### Finding the biaxial strain in the (0001) plane that gives Al2O3 (R-3c) the wanted minimum optical phonon frequency

The question is at which biaxial strain in the (0001) plane the minimum optical phonon frequency of Al2O3 (R-3c) reaches 306.5 cm⁻¹, within 0.7 cm⁻¹. We answer it with PBEsol calculations in Quantum ESPRESSO 7.5. Runs exist for -3, -2, -1 and 0 %. Those are the only settings we can pick from.

So first we try −3 %. That gives 311.3 cm⁻¹. So the opening run was at the edge of the range, and it gave too high a value. There is no room to go further out, which means every remaining candidate is on one side. We take −1 % next and get 301.9 cm⁻¹.

If we draw a straight line through the last two runs, it reaches the target at about −2.0 %. The nearest setting we can use is −2 %, and that gives 306.7 cm⁻¹. This result is within the tolerance, which ends the search.

To keep track, the table below lists every run so far in the order it was carried out.

| strain (%) | min. optical phonon at Γ (cm⁻¹) |
|---|---|
| −3 | 311.3 |
| −1 | 301.9 |
| −2 | 306.7 |